## Which strain along [0001] under uniaxial stress gives BaSr2O3 (P-3m1) the volume per atom I want

I wanted the strain along [0001] under uniaxial stress at which BaSr2O3 (P-3m1) has a volume per atom of 18.961 Å³, to within 0.010 Å³. To find it, I ran SevenNet-l3i5 in SevenNet 0.13.0. Runs are possible at -3, -2, -1 and 0 % and at no other settings.

The first run, at 0 %, gives 19.049 Å³. The result so far is too high. Since stretching a crystal usually gives it more volume, I moved to −2 %, which gives 18.874 Å³.

The linear estimate from the last two points is about −1.0 %. I ran the closest available setting, −1 %, and got 18.960 Å³. That is within the tolerance, so the search ends here.